The question here is at which pressure the Fermi velocity of CaS3 (Pmm2) reaches 13.557 ×10⁵ m/s, within 0.006 ×10⁵ m/s, and calculations with PBEsol in GPAW are used to answer it. It should be kept in mind that the available settings are restricted to 0, 0.5, 1 and 2 GPa, and no calculation can be performed between or beyond them.

We begin at 0 GPa, where the calculation gives 13.446 ×10⁵ m/s. Since the first run used a boundary setting and fell short of the target, there was no choice about the direction in which to proceed. The following run, with 0.5 GPa, gave 13.495 ×10⁵ m/s.

Drawing a straight line through the last two points, one expects the target near 1.13 GPa. The run at 1 GPa, the nearest setting to this, yields 13.535 ×10⁵ m/s. Moving on in the same direction, as the last step did not go far enough, we reach 2 GPa, where the calculation gives 13.560 ×10⁵ m/s. This lies within the tolerance, and the search ends here.